### Identifying a crystal with a prescribed substitution energy among bismuth-doped crystals that contain germanium

To find a crystal among 11 bismuth-doped crystals that contain germanium whose substitution energy equals 2.50 eV within 0.10 eV, we calculated the substitution energy candidate by candidate using PBE in VASP 6.6.1.

For each candidate, the distance to the site's neighbours obtained in earlier calculations is given in the table below.

| candidate | crystal structure | defect | mean distance to neighbours (Å) |
|---|---|---|---|
| Hf3Ge3N8 | P-6 | Bi-doped, cell of 28 atoms | 2.20 |
| Si4Ge | Imma | Bi-doped, cell of 30 atoms | 2.67 |
| Si4GeSn3 | P-43m | Bi-doped, cell of 32 atoms | 2.77 |
| SiGeSn2O8 | Pmmm | Bi-doped, cell of 48 atoms | 2.19 |
| Si3GeC2 | I-4m2 | Bi-doped, cell of 30 atoms | 2.46 |
| Mg2SiGeO6 | R3 | Bi-doped, cell of 40 atoms | 2.21 |
| Ge3N4 | I-43d | Bi-doped, cell of 28 atoms | 2.20 |
| BeGeAs2 | R3m | Bi-doped, cell of 28 atoms | 2.77 |
| GeSb4Te4 | P-3m1 | Bi-doped, cell of 36 atoms | 3.16 |
| SnGeSiC | R3m | Bi-doped, cell of 32 atoms | 2.63 |
| ZrHfGe2O8 | I-4 | Bi-doped, cell of 24 atoms | 2.12 |

Since earlier results for bismuth-doped crystals that contain germanium show that a lower substitution energy is mostly found where the distance to the site's neighbours is larger, the search was directed accordingly.

For the first candidate, Bi-doped Si3GeC2, we obtain a substitution energy of 3.60 eV. The value exceeds the target, and we therefore selected Bi-doped Si4GeSn3, whose distance to the site's neighbours of 2.77 Å is larger. Its calculation gives 1.09 eV. A straight line through the last two results puts the target at a distance to the site's neighbours of about 2.60 Å. Of the candidates left, Bi-doped SnGeSiC comes nearest, with 2.63 Å. It gives 1.32 eV. Taken together with the rule that guided the search, the results so far place the desired crystal at a distance to the site's neighbours between 2.46 Å and 2.63 Å. None of the candidates that remain untried falls within this interval, so the search ends here without a match. The closest value obtained was that of Bi-doped Si3GeC2, at 3.60 eV.